### Strain along a shortest lattice vector under uniaxial stress required for a target minimum direct gap in Ge2PBr (single layer)

Calculations with HSE06@PBE in GPAW are used to find the strain along a shortest lattice vector under uniaxial stress at which Ge2PBr (single layer) has a minimum direct gap of 1.97 eV, within 0.02 eV. All structures had previously been relaxed using PBE. No settings other than -2.4, -1.2, 0, +1.2 and +2.4 % can be used for runs.

At 0 %, a value of 1.82 eV is obtained in the first run. This is too low, and one run does not show which way to go, so a second run is made at -2.4 %. It gives 1.97 eV. The tolerance is met, and the search is concluded after two runs.